## A crystal with a target mean nearest-neighbour distance from a set of crystals of space group P4/mmm

Target: a mean nearest-neighbour distance of 2.254 Å, within 0.020 Å, among 11 crystals of space group P4/mmm. Each candidate is calculated in turn with CHGNet 0.3.0 in the chgnet package. The table lists the known mean atomic mass of every candidate.

| candidate | mean atomic mass (u) |
|---|---|
| SrTiFe2O6 | 34 |
| Y2Al8Co | 41 |
| SrCuO2 | 46 |
| NaInO | 51 |
| Sr2MnSnO6 | 44 |
| TaPb2BiO6 | 90 |
| HfSnO4 | 60 |
| NiPt | 127 |
| Ba2ScNbO6 | 51 |
| MnFePt6 | 160 |
| Sr3ZrHf2O9 | 57 |

The choice is guided by earlier results for crystals of space group P4/mmm: where the mean atomic mass is higher, the mean nearest-neighbour distance is mostly larger as well.

The search begins with SrCuO2, at 2.137 Å.

This is too low, so a crystal with a higher mean atomic mass is next: Sr3ZrHf2O9, at 57 u. It gives 2.247 Å.

With the target of 2.254 Å met within tolerance, this crystal ends the search. In total, two runs were made.